Among 12 crystals of space group P4/mmm, I looked for one with a volume per atom of 13.58 Å³, within 0.80 Å³, calculating the volume per atom with PBEsol+D3(BJ) in GPAW for one candidate at a time.

The known values of mean atomic mass for the candidates are these:

\begin{tabular}{lr}
\hline
candidate & mean atomic mass (u) \\
\hline
SeS & 56 \\
Cs2BrCl & 95 \\
GaInTe2 & 110 \\
CdSnSe2 & 97 \\
SrAgO2 & 57 \\
MgZnO2 & 30 \\
CdSnTe2 & 122 \\
SrLiO2 & 32 \\
GaInN2 & 53 \\
SrCuO2 & 46 \\
Sr2TeS & 84 \\
GaInSe2 & 86 \\
\hline
\end{tabular}

To choose the next candidate, I relied on earlier results for crystals of space group P4/mmm: those with a higher mean atomic mass mostly show a larger volume per atom. The search began with GaInSe2, which gave 21.55 Å³. That is too high, so I took a crystal with a lower mean atomic mass next: SeS, with a mean atomic mass of 56 u. It gave 18.48 Å³. This value is too high. A lower mean atomic mass was called for, so I chose SrLiO2, at 32 u, which gave 12.79 Å³. The search can stop here, as this crystal matches the target value, 13.58 Å³.